At which biaxial strain in the (001) plane does the mean nearest-neighbour distance of Zr2WMoN4 (Cm) reach 2.1853 Å, within 0.0007 Å? Calculations with PET-OMAD-S in UPET can answer this. Runs were possible at a fixed set of settings only. These were -1, -0.5, 0, +0.5 and +1 %.

The first run is at 0 %. It gives 2.1894 Å. It is known that stretching a crystal usually moves its atoms apart. With the value too high, the search turns to -0.5 %. The result there is 2.1851 Å. The target is reached, and the search ends after two runs. To hit 2.1853 Å exactly, the setting would be roughly -0.477 %, judging by interpolation between the runs.